Among 12 crystals that contain gold, the aim was to find one whose mean nearest-neighbour distance is 2.2596 Å, give or take 0.0200 Å. Each candidate was calculated in turn with PBE+D3(BJ), using GPAW.

Here are the candidates with their mean atomic mass, which we already know:

| candidate | structure | mean atomic mass (u) |
|---|---|---|
| Ga4Au4Se5S3 | P3m1 | 97.4 |
| AuBiTe2 | P3m1 | 165.3 |
| CuAuIBr | P3m1 | 116.8 |
| AlAuSeS | R3m | 83.7 |
| AuSbPBr | P3m1 | 107.4 |
| Au5HBr4 | I4/mmm | 130.5 |
| AuSe | C2/m | 138.0 |
| AuBiCl4 | C2/m | 91.3 |
| AuBiO2 | P4mm | 109.5 |
| AuSe | rock salt | 138.0 |
| GaAuTe2 | P-6m2 | 130.5 |
| Ba2GaAuF8 | P4mm | 57.8 |

Earlier results for crystals that contain gold show that those with a higher mean atomic mass mostly have a larger mean nearest-neighbour distance, and I used that to guide the choice.

First up was AlAuSeS, at 2.3372 Å. With the result too high, I turned to Ba2GaAuF8, which has a lower mean atomic mass (57.8 u), and obtained 2.2752 Å. This crystal fits the target, so no further candidates needed checking.